### Finding the share of Mo replaced by Ta that gives Mo4Se5S3 (single layer) a target formation energy

For Mo4Se5S3 (single layer), the share of Mo replaced by Ta is varied until the formation energy reaches −0.813 eV/atom within 0.004 eV/atom. All runs use PBEsol in Quantum ESPRESSO. The workflow accepts 0, 25, 50, 75 and 100 % as settings and no others.

The initial run is made at 75 % and gives −0.892 eV/atom. This is too low, and one run does not show which way to go. A second run at 100 % gives −0.928 eV/atom. From the last two runs, a linear estimate places the target at about 20 %. At 25 %, the nearest setting available, the result is −0.821 eV/atom. The last step was in the right direction but short of the target. The run at 0 % yields −0.810 eV/atom. This value is close enough to the target, and the search stops here.